# Search for a given degree of spin polarisation near the Fermi level among crystals of four elements

The search looked for a degree of spin polarisation near the Fermi level of 95.5 %, within 3.0 %, among 13 crystals of four elements. Each candidate was calculated in turn in VASP 6.6.1 at the r2SCAN level. Structural relaxation had been done beforehand with PBEsol. Below, the already known mean atomic mass is listed for every candidate.

| candidate | mean atomic mass (u) |
|---|---|
| GdMn2AlAs (I4mm) | 74 |
| LaFe2RuO6 (R3) | 45 |
| ErYInCd (F-43m) | 121 |
| Ta4CoRuMo2 (R-3m) | 134 |
| Ba2TaRuO6 (Fm-3m) | 65 |
| TaAlCoRu (Pmmm) | 92 |
| FeNiPdPt (Pmmm) | 104 |
| Fe2Co3Ni2Pt (Pmmm) | 75 |
| ErScGaAu (F-43m) | 120 |
| CoNi2Ir3Si3 (I-4m2) | 93 |
| Mn2Ni4AuPd (Pmmm) | 81 |
| Cs2NaMnF6 (Fm-3m) | 46 |
| DyZnPO (R-3m) | 69 |

For crystals of four elements, earlier results indicated that the degree of spin polarisation near the Fermi level was mostly lower where the mean atomic mass was higher. This rule guided the search.

First, ErYInCd was taken, giving a degree of spin polarisation near the Fermi level of 52.3 %. A candidate with a lower mean atomic mass was needed because the result was too low. Fe2Co3Ni2Pt, with 75 u, gave 55.5 %. The result was too low, so a crystal with a lower mean atomic mass was taken next: LaFe2RuO6, whose mean atomic mass is 45 u. It gave 99.5 %. The straight line through the last two points reached the target at a mean atomic mass near 48 u. The next candidate was therefore Cs2NaMnF6, whose mean atomic mass is 46 u. It gave 100.0 %. Cs2NaMnF6 went against the expected trend, moving away from the target, which showed that more than the mean atomic mass mattered. A candidate with a higher mean atomic mass was needed because the result was too high. Ba2TaRuO6, with 65 u, gave 99.8 %. Since the value exceeded the target, the next candidate was DyZnPO, with a higher mean atomic mass of 69 u. Its result was 95.6 %. The crystal therefore met the requirement, and the search stopped here.